## Search among crystals of three elements for a given shear modulus

We screen 10 crystals of three elements for a shear modulus of 55.55 GPa, within 3.00 GPa, calculating one candidate after another with LAK in VASP. Each candidate's volume per atom, as obtained in earlier calculations, is given in the table.

| candidate | volume per atom (Å³) |
|---|---|
| HfPtSi (half-Heusler) | 18.90 |
| YGaN2 (P-4m2) | 15.06 |
| Ba4Se3S (Pm-3m) | 36.89 |
| ZrSnO3 (cubic perovskite) | 14.71 |
| Al4AsP3 (P-43m) | 21.41 |
| Sc3InN4 (Pm-3m) | 12.03 |
| MgSnO3 (cubic perovskite) | 12.77 |
| Ca2TeSe (P4/mmm) | 30.18 |
| SrZrO3 (cubic perovskite) | 14.56 |
| TiSiO4 (F-43m) | 20.70 |

In crystals of three elements, earlier results link a larger volume per atom mostly to a lower shear modulus. This trend guides which candidate comes next. We start with MgSnO3, which gives 78.28 GPa. This is too high, so a crystal with a larger volume per atom is next: HfPtSi, at 18.90 Å³. It gives 73.61 GPa. The result is too high. Next is Al4AsP3, whose volume per atom is larger (21.41 Å³), giving 54.09 GPa. At 54.09 GPa, Al4AsP3 reaches the target of 55.55 GPa. In total, three runs were needed.